## A target elastic constant C33 among crystals of space group P4/mmm that contain aluminium

To find which of 10 crystals of space group P4/mmm that contain aluminium reaches an elastic constant C33 of 188.6 GPa within 8.0 GPa, the candidates are calculated one by one with PBEsol in VASP. Values of the formation energy, known from earlier calculations, are collected below for all candidates.

| candidate | formation energy (eV/atom) |
|---|---|
| Al5CuRuW | -0.3019 |
| NbAlRh2 | -0.7896 |
| LuAlN2 | -1.4054 |
| LuAlIn2 | -0.3616 |
| TiNbAl2Ru4 | -0.6991 |
| MnAl2Ni3 | -0.4448 |
| ZrTaAl2 | -0.3168 |
| RbHf2AlO6 | -2.9889 |
| TaAlPt2 | -0.8084 |
| ScAl2InN4 | -0.9575 |

Among crystals of space group P4/mmm that contain aluminium, a higher formation energy has mostly gone with a lower elastic constant C33 in earlier results, and the choice of candidates follows this.

Starting with ScAl2InN4, the calculation gives 363.2 GPa. The result is too high, so the next candidate should have a higher formation energy: ZrTaAl2, at -0.3168 eV/atom, which gives 184.0 GPa. With this result inside the tolerance, the search among crystals ends after two runs.